Which of the crystals that contain phosphorus has the wanted maximum atomic spin moment

Among 10 crystals that contain phosphorus, I look for one with a maximum atomic spin moment of 3.7 μB, within 0.2 μB, calculating one candidate at a time with PBE+U in VASP.

We already have the volume per atom for every candidate from earlier calculations. They are:

```
candidate,structure,volume per atom (Å³)
SrGd2Tl2P4,Pnnm,27.79
Gd2NiAsP,P6_3/mmc,20.79
Cs2MnP2O7,Cc,20.44
Mn3P4O6F6,I-43m,15.23
LiFe2P2O8,Cm,10.83
NiSnP2O8,Pmc2_1,12.14
FeAgPO4,P2_1/c,15.14
Gd2Cu6As2P3,I4/mmm,16.34
SrNiPO5,C2,13.59
Li2MnP2O7,C2/c,13.28
```

The choice follows a trend from earlier results for crystals that contain phosphorus: a larger volume per atom mostly comes with a larger maximum atomic spin moment. I start with SrNiPO5, which gives 2.0 μB. The result falls short, so a crystal with a larger volume per atom comes next. For Gd2Cu6As2P3 (16.34 Å³) I get 6.9 μB. A straight line through the last two results puts the target at a volume per atom of about 14.54 Å³. Of the crystals left, FeAgPO4 comes nearest (15.14 Å³), and it gives 3.7 μB. This meets the target 3.7 μB within the tolerance, and the search ends with this crystal.